To find which of 10 crystals that contain copper has a density of states near the Fermi level of 0.34 states/eV per atom within 0.02 states/eV per atom, I calculated the candidates one by one using GPAW at the LDA+SOC level. The crystal structures were relaxed beforehand with a different method, r2SCAN. The search draws on the known mean atomic mass of each candidate, given in this table.

| candidate | mean atomic mass (u) |
|---|---|
| CuAg2Sn (P3m1) | 99.50 |
| Hf2Cu (I4/mmm) | 140.18 |
| Nb4Cu3 (P6/mmm) | 80.32 |
| Cu5AuSn2 (Amm2) | 94.02 |
| CuRuWMo (Pmm2) | 111.10 |
| ZnGaCuIr (I-4m2) | 97.72 |
| Al4CuRu (C2/m) | 45.42 |
| Al4CuRh (C2/m) | 45.73 |
| Cu3W4 (P6/mmm) | 132.29 |
| Al4CuRu (Cmmm) | 45.42 |

For crystals that contain copper, earlier results indicate that the density of states near the Fermi level is mostly higher where the mean atomic mass is higher. I chose the candidates accordingly.

I began with Cu5AuSn2, which gave 0.26 states/eV per atom. As the result was below the target, the next candidate needed a higher mean atomic mass. CuAg2Sn, with 99.50 u, gave 0.35 states/eV per atom. This crystal is the one that was sought, and the search ended after two runs.